For FeCoNi (P3m1), the share of Fe replaced by Pd yielding a lattice parameter a of 2.520 Å to within 0.006 Å is sought. PET-OMat-S calculations with UPET are used for this purpose. No settings other than 0, 33.3, 66.7 and 100 % were available for the calculations.

A value of 2.499 Å results from the initial calculation at 0 %. The value from the first run at an extreme setting was found to be too low, which left settings on one side only. 66.7 % was taken next and gave 2.574 Å.

Linear estimation based on the last two runs gives a setting of about 19 %. The run at 33.3 %, the closest available, results in 2.517 Å. This result is within the tolerance, so the search was concluded.